Target: a formation energy of -0.59 eV/atom, with a tolerance of 0.10 eV/atom. Candidates: 12 crystals that contain calcium. Each is calculated in turn with PBEsol in VASP 6.6.1. The table below lists the mean nearest-neighbour distance for each candidate, taken from earlier calculations.

| candidate | structure | mean nearest-neighbour distance (Å) |
|---|---|---|
| Ca2MgCuPd | Imm2 | 2.793 |
| Ca6SnO8 | Fm-3m | 2.251 |
| CaZnAsI | Pmm2 | 2.648 |
| Ca3PN | Pm-3m | 2.528 |
| CaPdH3 | cubic perovskite | 1.991 |
| CaTa2O6 | P-31m | 2.034 |
| KCaHfNbO6 | F-43m | 2.156 |
| Ca2Mn3O8 | C2/m | 1.935 |
| CaMo2As2 | I4/mmm | 2.696 |
| CaMg2 | P6_3/mmc | 3.225 |
| CaAuGe | P-62m | 2.779 |
| SrCaZrRuO6 | Pmmm | 2.137 |

Earlier results for crystals that contain calcium show that those with a larger mean nearest-neighbour distance mostly have a higher formation energy. We use this to guide the choice.

For Ca2Mn3O8, the first crystal calculated, the formation energy is -2.30 eV/atom. That's too low, so next is a crystal with a larger mean nearest-neighbour distance: Ca3PN, at 2.528 Å. It gives -1.10 eV/atom. Following a straight line through the last two points, we look for a mean nearest-neighbour distance near 2.780 Å. That leads to CaAuGe (2.779 Å), with a result of -0.63 eV/atom. The result is close enough to -0.59 eV/atom, so we have found the crystal we were after.